## Formation energy across crystals of space group Cmcm: finding a match to the target

The search covers 12 crystals of space group Cmcm, looking for a formation energy of −1.906 eV/atom within 0.080 eV/atom, and each candidate is calculated individually with r2SCAN in VASP. From earlier calculations, the mean nearest-neighbour distance of each candidate is already known:

```
candidate  mean nearest-neighbour distance (Å)
CaTeO4                                   1.903
TaFeO4                                   1.869
Y2HfO5                                   2.107
CaCu2Sn2                                 2.732
LaCoPb2                                  2.751
Li2AgSb                                  2.779
CaIrO3                                   2.079
VBiSe4                                   2.343
AlRe3                                    2.613
ThAl                                     2.910
YRe2GeC                                  2.213
ThCoSn4                                  2.770
```

Among crystals of space group Cmcm, earlier results indicate that a larger mean nearest-neighbour distance usually goes with a higher formation energy. That trend is used to guide the search.

Starting with LaCoPb2, the calculation gives −0.249 eV/atom.

As the result lies above the target, the search continues with YRe2GeC, where the mean nearest-neighbour distance is smaller at 2.213 Å, and obtains −0.379 eV/atom.

That is too high, so the next candidate should have a mean nearest-neighbour distance that is smaller: TaFeO4, with 1.869 Å. It gives −2.326 eV/atom.

Drawing a straight line through the two most recent results suggests a mean nearest-neighbour distance near 1.943 Å, so the next candidate is CaTeO4, with 1.903 Å, which yields −1.841 eV/atom.

That matches the target of −1.906 eV/atom, and the search ends after four runs.